This section follows a search for the biaxial strain in its plane at which the minimum direct gap of ZrHfSe4 (single layer) equals 0.692 eV within 0.020 eV, using PBEsol in GPAW. Runs exist for 0, +1, +2 and +3 % and for no other settings, so the question has to be answered on this grid.

At 0 %, the starting point, the result is 0.348 eV.
Since the first run, made at the end of the range, gave a value that was too low, every setting that could raise it lies on the same side. We take +1 % next and find 0.474 eV.
A straight line through the last two runs reaches the target at about +2.7 %. The nearest setting available is +3 %, which gives 0.703 eV.
This agrees with the target within the tolerance, which concludes the search.